Which of the crystals of space group Cmcm meets a target minimum direct gap

The task is to find which of 11 crystals of space group Cmcm has a minimum direct gap of 2.757 eV, to within 0.200 eV. Calculations with HSE06@PBE in GPAW give the minimum direct gap of one candidate at a time. We take the geometries from an earlier relaxation with PBEsol. Each candidate's mean atomic mass is known in advance, as the following table shows.

```json
[
  {"candidate": "ZnSi2O5", "mean atomic mass (u)": 25.2},
  {"candidate": "Hf2ZnO5", "mean atomic mass (u)": 62.8},
  {"candidate": "NaBCl4", "mean atomic mass (u)": 29.3},
  {"candidate": "K2AuAs", "mean atomic mass (u)": 87.5},
  {"candidate": "NaBBr4", "mean atomic mass (u)": 58.9},
  {"candidate": "LiH2BrO", "mean atomic mass (u)": 21.0},
  {"candidate": "NaBF4", "mean atomic mass (u)": 18.3},
  {"candidate": "RbAuSe", "mean atomic mass (u)": 120.5},
  {"candidate": "LiTaO3", "mean atomic mass (u)": 47.2},
  {"candidate": "Al2SnO5", "mean atomic mass (u)": 31.6},
  {"candidate": "CsYCdSe3", "mean atomic mass (u)": 95.2}
]
```

The search draws on a trend among crystals of space group Cmcm: in earlier results, those with a higher mean atomic mass mostly show a smaller minimum direct gap.

1. For the first candidate, Hf2ZnO5, the calculation gives 5.834 eV.
2. Since the value is too high, the search moves to RbAuSe, whose mean atomic mass is higher at 120.5 u. Its result is 2.848 eV.

With this result, the search has found the crystal it looks for.